Among 9 crystals that contain titanium, we looked for one with a formation energy of -0.86 eV/atom, allowing 0.04 eV/atom, and evaluated the candidates one by one with PBE+D3(BJ) in VASP 6.6.1.

Earlier calculations provide the mean nearest-neighbour distance for the candidates, as summarised in the table.

```
candidate,mean nearest-neighbour distance (Å)
TiTeS (P-3m1),2.53
ZrHfTiS6 (R3),2.46
TiWSe3S (P3m1),2.50
TiSn3Se5S3 (P3m1),2.62
LiTi3S6 (P-3m1),2.42
Li2TiWF12 (R-3m),1.84
HfTiN2Cl2 (Pmm2),2.20
TiReMo2S8 (P3m1),2.40
Ti2NbWS8 (P-6m2),2.43
```

In earlier results for crystals that contain titanium, the formation energy was mostly higher where the mean nearest-neighbour distance was larger. The search uses this as a guide. We started with HfTiN2Cl2, which gives -1.76 eV/atom. The value is below the target, and the next candidate therefore has a larger mean nearest-neighbour distance. For TiWSe3S, with 2.50 Å, the result is -0.84 eV/atom. That is close enough to the target, -0.86 eV/atom, and the search ends with this crystal after two runs.